### Mean nearest-neighbour distance of BaSrCaMgSi2O8 (P3m1) as a function of strain along [0001] under uniaxial stress

Goal: the strain along [0001] under uniaxial stress where BaSrCaMgSi2O8 (P3m1)'s mean nearest-neighbour distance comes to 1.8073 Å, within 0.0020 Å. Calculations are done with rigid-ion Morse in LAMMPS. We can run the calculation at -3, -1.5, 0, +1.5 and +3 % only.

At 0 %, the first run gives 1.8245 Å. At this point the value is too high. The next setting follows from a known fact: stretching a crystal usually moves its atoms apart. So we take −1.5 %. This gives 1.8157 Å. Draw a straight line through the last two results. It meets the target near −2.9 %. So the next run is at −3 %, which gives 1.8066 Å. This meets the target 1.8073 Å. No further runs are needed.